The task is to find the strain along [100] under uniaxial stress at which the density of KLaSn2O6 (P4/mmm) reaches 6.183 g/cm³, within 0.008 g/cm³. Each run is a MACE-MPA-0 calculation in MACE. Runs are available only at the following settings: -2.4, -1.2, 0, +1.2 and +2.4 %.

The first run, at +1.2 %, gives 6.106 g/cm³. The result is too low, and because stretching a crystal usually lowers its density, the search moves to -1.2 %. This run gives 6.187 g/cm³. The result matches the target 6.183 g/cm³ within the tolerance, so no further runs are needed. Exactly 6.183 g/cm³ would follow at about -1.08 %, by interpolation between the runs.